Target: minimum direct gap of Zn6CdHgS8 (P3m1) equal to 0.87 eV (tolerance 0.01 eV). Varied: shear strain between [11-20] and [1-100]. Method: PBE, CP2K. Before the property calculations, each structure was relaxed with PBEsol. The permitted settings are 0, +2.25, +4.5 and +6.75 %. No other values can be requested.

Starting value: 0.91 eV at 0 %. The search started at an end of the setting range. That run gave a value above the target, so the remaining candidates all lie on one side of it. +4.5 % is next and gives 0.83 eV. From the last two points, a straight line predicts the target at about +2.2 %. Running at +2.25 %, the nearest available value, gives 0.87 eV. This value meets the target within the tolerance, and the search is finished after three runs.

The following table lists every run described above, in order of execution.

<table>
<tr><th>strain (%)</th><th>minimum direct gap (eV)</th></tr>
<tr><td>0</td><td>0.91</td></tr>
<tr><td>4.5</td><td>0.83</td></tr>
<tr><td>2.25</td><td>0.87</td></tr>
</table>